The task is to find the pressure giving PbAs2S4 (Pnma) a lattice parameter a of 8.866 Å, to within 0.040 Å. Runs are done with PBE in GPAW. Runs are possible only at 0, 2, 4 and 8 GPa.

At 8 GPa, the first run gives 8.569 Å.
It is known that pressure usually shortens the lattice parameters. With the value too low, the next setting is 2 GPa, and it gives 9.054 Å.
The last two runs, joined by a straight line, point to about 4.3 GPa. The nearest setting available is 4 GPa, which gives 8.847 Å.
This is within tolerance of the target, so the search ends.